## Adjusting strain along [001] under uniaxial stress to reach a chosen volume per atom in Ni3PdSi4 (Pm)

The question addressed is which strain along [001] under uniaxial stress gives Ni3PdSi4 (Pm) a volume per atom of 12.680 Å³ to within 0.010 Å³. The answer comes from a series of r2SCAN calculations in the unnamed plane-wave code. Calculations are limited to a fixed set of settings, namely -1.2, 0, +1.2 and +2.4 %.

At 0 %, the starting point, the result is 12.647 Å³. The value obtained so far is too low. Because stretching a crystal usually gives it more volume, the search moves to +1.2 %, which gives 12.703 Å³. The settings 0 % and +1.2 % are neighbours among those available, and the target of 12.680 Å³ lies between their results, yet neither result falls within the tolerance. The closest is +1.2 %, with 12.703 Å³. A straight line between the two results reaches the target at about +0.7 %.